We have 11 crystals of four elements, and we want to find one with an effective electron mass of 0.49 mₑ, within 0.02 mₑ. The effective electron mass is calculated with revTPSS in VASP 6.6.1, one candidate at a time.

For each candidate, the band gap is already known from earlier calculations. The table that follows lists them.

| candidate | band gap (eV) |
|---|---|
| Li2HfTeO6 (R3) | 3.4 |
| Ca2MgP2O8 (R-3m) | 5.0 |
| SrCaSn2O6 (Fm-3m) | 1.6 |
| Sc3AlInN5 (R3m) | 0.9 |
| Ba2ZrPbO6 (Fm-3m) | 2.3 |
| TiGe4SnO12 (C2) | 3.2 |
| Hf2SiSnO8 (I-4m2) | 3.4 |
| Rb2CdSe2O6 (R-3m) | 4.0 |
| Ga3InSbP3 (Cm) | 0.5 |
| KScSn2O6 (Amm2) | 1.3 |
| Al3B2As3P2 (Imm2) | 0.5 |

Earlier results for crystals of four elements show that those with a larger band gap mostly have a larger effective electron mass as well. We can use this to guide our choice among the candidates. First we take Ga3InSbP3, for which the effective electron mass is 0.08 mₑ. Since the value is too low, a crystal with a larger band gap is chosen next. This is Li2HfTeO6, with 3.4 eV, and it gives 0.81 mₑ. A straight line through the last two results puts the target at a band gap of about 2.1 eV. Of the candidates left, Ba2ZrPbO6 comes nearest, with 2.3 eV, and it gives 0.37 mₑ. Too low. So the next pick has a larger band gap. TiGe4SnO12, with 3.2 eV, gives 0.49 mₑ. We can stop here: this crystal meets the target of 0.49 mₑ.